This part asks at which pressure the lattice parameter a of ZrAg (P4/nmm) comes to 3.3941 Å, with a tolerance of 0.0060 Å. To answer this, calculations were run with MEAM in LAMMPS 22 Jul 2025. It should be kept in mind that runs are possible only at 0, 3, 6, 9 and 12 GPa.

At 0 GPa, the first calculation gives 3.5129 Å. The current result is too high. From physics it is known that pressure usually shortens the lattice parameters. Following this, the next run used 3 GPa and gave 3.4771 Å. The last two results suggest, using a straight line, that the target lies at about 10.0 GPa. The run at 9 GPa, the nearest available setting, gives 3.4179 Å. A straight line through the last two runs reaches the target at about 11.4 GPa. The nearest setting available is 12 GPa, which gives 3.3923 Å. The result is within the tolerance, so the search is complete after four runs.

The table below lists all the runs described above, in the order in which they were made.

<table>
<tr><th>pressure (GPa)</th><th>a (Å)</th></tr>
<tr><td>0</td><td>3.5129</td></tr>
<tr><td>3</td><td>3.4771</td></tr>
<tr><td>9</td><td>3.4179</td></tr>
<tr><td>12</td><td>3.3923</td></tr>
</table>